We look for the pressure that brings the mean nearest-neighbour distance of Sc2TaNbSe6 (R3) to 2.6519 Å, within 0.0007 Å, calculating each setting with PBE in VASP. We can only run the calculations at 0, 0.5, 1 and 2 GPa.

We start at 0 GPa and get 2.6553 Å. So far the result is too high. We know that pressure usually brings the atoms closer together, so the next run uses 0.5 GPa. It gives 2.6517 Å. This is within the tolerance, so the search ends here. For exactly 2.6519 Å, interpolation between the runs suggests a setting of about 0.472 GPa.